Tuning the band gap of Li8GeO6 (P6_3cm) by strain along [1-100] under uniaxial stress

This experiment determines, with r2SCAN in the unnamed plane-wave code, the strain along [1-100] under uniaxial stress at which Li8GeO6 (P6_3cm) has a band gap within 0.01 eV of 4.35 eV. No setting other than 0, +1.5, +3 and +4.5 % can be used in the runs.

The first run is made at 0 % and gives 4.39 eV. The first run used an end setting of the range and its result was too high, so only settings on one side remain. The next is +3 %, which gives 4.32 eV.

Estimate (straight line through the last two runs): about +1.7 %. Next run at +1.5 %, nearest available. Result: 4.35 eV. This meets the target of 4.35 eV within the tolerance, and the search stops here.